At which biaxial strain in its plane does the film height of CdI2 (single layer) reach 3.32 Å, within 0.01 Å? Calculations with PBEsol in GPAW are used to answer this question. Within this study, a crystal can be computed at 0, +0.75, +1.5 and +2.25 % only.

An initial run is made at 0 %, and it gives 3.41 Å. With the extreme setting of the first run giving too high a result, every remaining candidate lay on a single side of it. Of these, +0.75 % was tried next, and the calculation returned 3.38 Å. A straight line through the previous two results meets the target at approximately +2.25 %. Running at the nearest available setting, +2.25 %, gives 3.32 Å. This meets the target within the tolerance, and three runs were needed in all.